### The minimum direct gap of Mo4Se7S (P3m1) as a function of the biaxial strain in the (0001) plane

The aim here is to find the biaxial strain in the (0001) plane at which Mo4Se7S (P3m1) has a minimum direct gap of 0.89 eV, to within 0.02 eV, using r2SCAN+D3(BJ) in GPAW 26.7.0. Runs can be carried out at -2, -1, 0, +1 and +2 % but not in between or beyond these settings.

We start at 0 %, which gives 0.98 eV.

Since the result is too high and the direction is not yet known, a second run at +1 % is needed. It yields 0.88 eV.

The result falls within the tolerance, which completes the search in two runs.

If we interpolate between the runs, the point where the result equals 0.89 eV lies near +0.90 %.